# Finding the biaxial strain in its plane that gives CdPSe3 (single layer) a chosen ionisation energy

At which biaxial strain in its plane does the ionisation energy of CdPSe3 (single layer) come to 5.672 eV, within 0.008 eV? The following runs with PBEsol in VASP settle this. Calculations are available only at the following settings: 0, +1, +2 and +4 %.

We start at 0 % and obtain 5.620 eV. The first run used the setting at one end of the available range, and its result was too low. That leaves only the settings on one side, so the workflow moves on to +1 %, which gives 5.647 eV.

From a straight line through the last two points, the target should lie near +1.9 %. The nearest setting we can use is +2 %, and it gives 5.673 eV. This meets the target within the tolerance, and the search is complete after three runs.

The runs from this workflow are gathered in the table below, in the order of execution.

```
strain (%)  ionisation energy (eV)
0                            5.620
1                            5.647
2                            5.673
```